Target for TaMn2 (P6_3/mmc): an in-plane stress of 2.3 GPa, within 0.2 GPa. I vary the biaxial strain in the (0001) plane and calculate each setting with CHGNet 0.3.0 in the chgnet package. The settings available to me are -1.6, -0.8, +0.8 and +1.6 %, and no others.

I start at -1.6 %, which gives -2.4 GPa. The value so far is too low. Since more stretching needs more tensile stress, I moved to +0.8 %, which gives 1.2 GPa. A straight line through the last two runs reaches the target at about +1.53 %. The nearest available setting is +1.6 %, which gives 2.2 GPa. The result matches the target of 2.3 GPa closely enough, so I end the search.